# Which pressure gives the target density for Ir (fcc)

The question was at which pressure the density of Ir (fcc) reached 22.63 g/cm³, within 0.03 g/cm³. I answered it with calculations using r2SCAN in the unnamed code. Only the settings 0, 2.5, 5 and 10 GPa were available for runs, so I could not check anything in between.

The starting point was 5 GPa, and the run there gave 22.77 g/cm³. Since pressure raises the density and the current value was too high, the next run went to 0 GPa. That run gave 22.48 g/cm³.

The last two runs, joined by a straight line, pointed to about 2.6 GPa. The closest setting I could use was 2.5 GPa, and it gave 22.63 g/cm³. The result was within the tolerance, which ended the search after three runs.